**Searching among crystals of space group I-4m2 for a crystal with a prescribed basal-plane lattice thermal conductivity at 300 K**

The task is to identify, among 11 crystals of space group I-4m2, a crystal whose basal-plane lattice thermal conductivity at 300 K equals 38.32 W/(m K) within 0.70 W/(m K). Calculations are performed with PBEsol in the unnamed code for one candidate at a time.

Values of the Debye temperature from earlier calculations are available for all candidates and are listed below.

```
candidate    elastic Debye temperature (K)
In2CuAsTe2                          210.05
In2CuAsS2                           258.05
AlGa2In2P5                          373.39
Mg2Zn3SeS4                          314.96
Ga3In2Sb5                           223.62
AlGa4Sb5                            260.91
AlGa2In2Sb5                         229.44
Ga3In5Sb8                           206.11
AlGa2In2As5                         293.03
GaIn2Sb3                            209.16
MgZn4Te5                            212.01
```

For crystals of space group I-4m2, earlier results indicate that a higher Debye temperature mostly comes with a higher basal-plane lattice thermal conductivity at 300 K, so the next candidate is picked accordingly. For AlGa2In2Sb5, with which the search opens, the result is 12.38 W/(m K). To raise the value toward the target, a crystal with a higher Debye temperature is chosen next: AlGa2In2P5, at 373.39 K, which gives 38.03 W/(m K). With this value inside the tolerance, the crystal sought has been found, and the search ends after two runs.